Screening crystals that contain oxygen by density

This search goes through 16 crystals that contain oxygen, calculating one density at a time with MACE-MPA-0+D3(BJ) in MACE 0.3.16, until one comes within 0.100 g/cm³ of 5.523 g/cm³. We already have the mean atomic mass for all candidates, as listed below.

| candidate | mean atomic mass (u) |
|---|---|
| Ag3AsO3 (R3c) | 63.79 |
| InCuP2O6 (C2) | 33.63 |
| ZrHfGe2O8 (Cmm2) | 45.25 |
| SrCaZr2O6 (Cmmm) | 40.61 |
| Ba4ZrHfTi2O12 (Amm2) | 55.34 |
| AlGaCu2O4 (R-3m) | 35.97 |
| LiInO2 (I4_1/amd) | 38.44 |
| Ge3SnO7 (C2) | 40.78 |
| CsAgO (Cmcm) | 85.59 |
| BaSr2Hf3O9 (P-3m1) | 66.14 |
| Mg2GeSnO6 (R3) | 33.59 |
| InGaZnO4 (Imma) | 44.85 |
| LiBrO3 (R3m) | 26.97 |
| ZrHf2SiO8 (I-4) | 50.36 |
| LaNbO4 (P-4m2) | 49.30 |
| Ba2HfTiO6 (P4mm) | 59.70 |

Earlier results for crystals that contain oxygen show that those with a higher mean atomic mass mostly have a higher density. We use this to guide the choice of the next candidate.

1. The first candidate is InCuP2O6, with a density of 4.223 g/cm³.
2. Since the result is below the target, we look for a higher mean atomic mass. LaNbO4, at 49.30 u, gives 6.583 g/cm³.
3. Drawing a straight line through the previous two points, the target should be near a mean atomic mass of 42.26 u. The nearest remaining candidate is Ge3SnO7, at 40.78 u, which gives 5.481 g/cm³.

Since this is close enough to 5.523 g/cm³, we have found the crystal and stop here after three runs.